The question here is at which biaxial strain in its plane the mean nearest-neighbour distance of GeSb2Te4 (single layer) reaches 2.9474 Å, within 0.0010 Å. We answer it with MS2 calculations in GPAW 26.7.0. The settings available for a run are -0.75, 0, +0.75 and +1.5 %, and nothing in between.

To begin, we calculate at 0 %. The result is 2.9398 Å. The result so far is too low. Since stretching a crystal usually moves its atoms apart, the next run moves to +0.75 %, which gives 2.9470 Å. The result falls within the tolerance, which completes the search.